**Searching crystals of space group I4mm that contain silicon for a target elastic constant C44**

Which of 8 crystals of space group I4mm that contain silicon has an elastic constant C44 of 59.4 GPa, within 2.0 GPa? The elastic constant C44 is calculated for one candidate at a time. The calculations use SevenNet-l3i5 in SevenNet 0.13.0.

The table below shows the mean nearest-neighbour distance for each candidate. These values come from earlier calculations.

| candidate | mean nearest-neighbour distance (Å) |
|---|---|
| CeNi2SiGe | 2.49 |
| YCu2SiGe | 2.52 |
| CoNiMoSi6 | 2.36 |
| CoNiRuSi6 | 2.34 |
| MoSiGe | 2.67 |
| WSiGe | 2.66 |
| VCoNiSi6 | 2.35 |
| CoNiIrSi6 | 2.34 |

Earlier results cover crystals of space group I4mm that contain silicon. In them, the elastic constant C44 is mostly higher where the mean nearest-neighbour distance is larger. This helps decide which candidate to try.

CoNiMoSi6 is calculated first. The result is 71.9 GPa.

That is too high. So the next crystal should have a smaller mean nearest-neighbour distance. The choice is CoNiRuSi6, with a mean nearest-neighbour distance of 2.34 Å. It gives 58.5 GPa.

This is the crystal we were looking for.